**Strain along [001] under uniaxial stress and the transverse strain of Al4SbAs2P (Pmm2)**

At which strain along [001] under uniaxial stress does the transverse strain of Al4SbAs2P (Pmm2) reach −0.38 %, within 0.04 %? Calculations with MACE-MPA-0 in MACE answer this. The calculations can be done at -1, -0.5, +0.5 and +1 % only.

The search begins at −1 %, with a result of 0.38 %.

The current result is too high. Because a crystal that is stretched in one direction usually shrinks across it, the search turned to −0.5 %, which gave 0.19 %.

By a linear estimate from the last two runs, the target lies near +1.00 %. The closest setting is +1 %. Its result is −0.37 %.

This matches the target within the tolerance, so the search ends after three runs.